For Al2PN (P3m1), which share of Al replaced by Ga brings the lattice parameter a to 3.4783 Å? We accept a result within 0.0020 Å. Calculations are done with PBEsol, using VASP. Only 0, 25, 50, 75 and 100 % can be used as settings.

We start at 75 %. The result is 3.5014 Å.

The result lies above the target. To see which way to move, we run at 25 %. The value there is 3.4778 Å.

This is within the tolerance. The search ends after two runs.